## Setting the pressure to obtain a given mean nearest-neighbour distance for ReWO6 (P4/mmm)

We ask at which pressure the mean nearest-neighbour distance of ReWO6 (P4/mmm) reaches 1.856 Å within 0.001 Å, and answer this with PBEsol calculations in Quantum ESPRESSO. We compute this quantity only at 0, 3, 6 and 9 GPa.

At 0 GPa, the calculation yields 1.876 Å. So far the value is too high. The known trend that pressure usually brings the atoms closer together points toward 6 GPa, and the run there produces 1.862 Å. The straight line through the two most recent points crosses the target at roughly 8.6 GPa. Running at 9 GPa, as close as the settings allow, gives 1.856 Å. This run satisfies the tolerance and completes the search.